## Search over the pressure for a desired lattice parameter a of Y (hcp)

The question here is at which pressure the lattice parameter a of Y (hcp) reaches 3.588 Å, within 0.006 Å. We answer it with MACE-MPA-0 calculations in MACE 0.3.16. We were able to run the calculations at 0, 1.5, 3 and 4.5 GPa, and at no other settings.

Starting at 0 GPa, we obtain 3.632 Å. Because pressure usually shortens the lattice parameters, a result that is too high tells us which side of the range to try next. We therefore choose 3 GPa and obtain 3.548 Å.

A straight line through the last two runs reaches the target at about 1.6 GPa. The nearest available setting is 1.5 GPa, which gives 3.587 Å. The search is therefore complete after three runs.